At which biaxial strain in the (010) plane does the minimum direct gap of SnSe (Cmcm) reach 0.88 eV, to within 0.01 eV? Calculations with LAK in VASP can answer that. The atoms sit where a prior relaxation with rev-vdW-DF2 placed them. The calculations can only be run at a fixed set of settings: -1.5, -0.75, 0 and +1.5 %.

The first run, at 0 %, gives 0.81 eV. This lies below the target. A second run at +1.5 % is needed to find the direction, and it gives 0.88 eV. Close enough: the search is complete.